## AlN (wurtzite): setting the band gap by biaxial strain in the (0001) plane

This brief seeks the biaxial strain in the (0001) plane that brings the band gap of AlN (wurtzite) to 4.308 eV within 0.030 eV, using PBEsol in VASP 6.6.1. Calculations are restricted to -1, 0, +1 and +2 %, with no values in between.

A first run at 0 % yields 4.112 eV. This is too low, and one run does not show which way to move, so a second run is made at +1 %. It gives 3.907 eV. A straight line through the last two runs reaches the target at about −1.0 %. The nearest available setting is −1 %, which gives 4.319 eV. This is within the tolerance, so the search ends.